### Finding a crystal with a set transverse speed of sound among crystals of three elements

Which of 13 crystals of three elements has a transverse speed of sound of 3.79 km/s, within 0.05 km/s? The transverse speed of sound is calculated with SevenNet-0 in SevenNet, one candidate at a time.

The candidates and their mean nearest-neighbour distances, known from earlier runs:

| candidate | structure | mean nearest-neighbour distance (Å) |
|---|---|---|
| Ba3GeO | Pm-3m | 2.9631 |
| NiCuPt2 | P-6m2 | 2.6719 |
| ZrTaW2 | P2/m | 2.7701 |
| Al2RhIr | P4/mmm | 2.6048 |
| CaCu2Sn2 | C2/m | 2.7238 |
| GaBiO4 | P3_121 | 1.8966 |
| TaCrO4 | Cmcm | 1.8839 |
| CdSnO3 | R-3 | 2.1164 |
| NaInO | P4/mmm | 2.3305 |
| TiGe2O6 | C2 | 1.7633 |
| CoPt3Si4 | P2_1/m | 2.3807 |
| MgSiO3 | Ibam | 1.6982 |
| MgGeAs2 | I-42d | 2.5139 |

Within crystals of three elements, earlier results suggest that a larger mean nearest-neighbour distance mostly means a lower transverse speed of sound. Candidates picked with that in mind. First candidate: ZrTaW2, transverse speed of sound 1.08 km/s. The value is too low, so the next pick has a smaller mean nearest-neighbour distance. MgSiO3, with 1.6982 Å, gives 3.76 km/s. This is the crystal sought (target 3.79 km/s). Search stopped after two runs.